This page records a search among 11 crystals that contain aluminium for a band gap of 1.176 eV (tolerance 0.090 eV). Each candidate was calculated individually with LDA (VWN) as implemented in FLEUR. The crystal structures used here had previously been relaxed with PBE+D3(BJ).

Each candidate is listed below together with its known mean atomic mass.

```
candidate           mean atomic mass (u)
Al4Se3S (P3m1)                        47
LiAlBr4 (Cmmm)                        59
LiAlBr4 (P-4m2)                       59
AlSbTeSe2 (R3m)                       87
AlBN2 (P-6m2)                         16
AlAuPBr (R3m)                         84
Al2SeS (P-3m1)                        41
Al2Bi2Te3 (R-3m)                     122
AlPd4RuI2 (I4/mmm)                   101
Al2Te3 (P-3m1)                        87
Al2TeSe2 (R3m)                        68
```

For crystals that contain aluminium, earlier results indicate that the band gap is mostly smaller where the mean atomic mass is higher. The choice of candidates follows this tendency.

Starting with AlAuPBr, the result is 0.000 eV.

The value lies below the target. Al2SeS, whose mean atomic mass is lower at 41 u, is therefore calculated next and gives 1.113 eV.

The result falls within the tolerance, so this crystal is the one that was looked for, and the search ends after two runs.